The aim of this search is the share of Sn replaced by Ge that brings the band gap of LiSnNO (Pca2_1) to 2.516 eV within 0.100 eV. All runs use PBEsol in VASP. I have set up calculations at 0, 25, 50, 75 and 100 % only. Settings between these values are not possible.

I started at 75 %, which gives 2.749 eV. The result lies above the target. To find out which way to go, I added a run at 50 %, with a result of 2.231 eV. The results for 50 % and 75 %, two neighbouring settings, bracket the target of 2.516 eV, but both are outside the tolerance, so the search ends without a match. My closest result is 2.749 eV, for 75 %. A straight line between the two results meets the target at about 64 %.